### Search over biaxial strain in the (0001) plane for a target band gap in WMoS4 (P-6m2)

The aim is to determine the biaxial strain in the (0001) plane for which WMoS4 (P-6m2) attains a band gap of 1.957 eV, within a tolerance of 0.050 eV. The calculations are carried out in PySCF with PBE0. The structural parameters on which these values rest were obtained in an earlier relaxation with PBE+D3(BJ). Calculations are available only at the following settings: -3, -1.5, 0, +1.5 and +3 %.

Starting at -3 %, the value obtained is 2.147 eV.
At the extreme setting used first, the value was too high. This leaves only the settings on one side to be tried. The run at -1.5 % gives 2.097 eV.
The straight line defined by the last two runs meets the target at approximately +2.7 %. The next run is therefore made at +3 %, the nearest available setting, giving 1.504 eV.
A straight line through the last two runs reaches the target at about -0.4 %. The nearest available setting is 0 %, which gives 2.055 eV.
With the target enclosed by the runs at 0 % and +3 %, the following calculation is made at the intermediate setting +1.5 %, giving 1.807 eV.
No available setting meets the tolerance. The target of 1.957 eV lies between the results for the neighbouring settings 0 % and +1.5 %, but neither is close enough. The closer of the two is 0 %, with 2.055 eV. Linear interpolation between the two results reaches the target at about +0.6 %.